The aim is to find, among 11 crystals of space group P1, one with a minimum direct gap of 0.98 eV, within 0.08 eV. Candidates are calculated one after another with PBE+D3(BJ) in VASP. Previous calculations provide the formation energy for all candidates:

| candidate | formation energy (eV/atom) |
|---|---|
| SnSeS | −0.4448 |
| In4SeS3 | −0.5649 |
| Mo3Se2S4 | −0.8984 |
| As5P3O12 | −1.3583 |
| W4Se3S5 | −0.7979 |
| YTaBr7F | −1.7201 |
| Zr2Br5Cl3 | −1.7386 |
| Zr2Br3Cl5 | −1.8092 |
| Sb8Te6Se5S | −0.1746 |
| HfTiBr5Cl3 | −1.6229 |
| YTaBr2Cl6 | −1.6950 |

The search relies on a trend seen in earlier results for crystals of space group P1. Those with a higher formation energy mostly have a smaller minimum direct gap. The search starts with Zr2Br3Cl5, which gives 3.09 eV. That is too high, so the next candidate has a higher formation energy: SnSeS, with −0.4448 eV/atom. It gives 0.97 eV. The result meets the target value 0.98 eV. This crystal is the one sought, found after two runs.